# The lattice parameter c of MgGeAs2 (I-42d) as a function of share of As replaced by Sb

Using PBEsol in VASP 6.6.1, we search for the share of As replaced by Sb that gives MgGeAs2 (I-42d) a lattice parameter c of 11.275 Å, within a tolerance of 0.050 Å. Only the settings 0, 25, 50, 75 and 100 % can actually be computed here.

At 0 %, the first result is 11.054 Å. We started at the edge of the range and landed too low. From here the search can only go one way, so we try 25 %. This gives 11.286 Å.

This is within the tolerance, and no further runs are needed. For exactly 11.275 Å, interpolation between the runs gives about 23.8 %.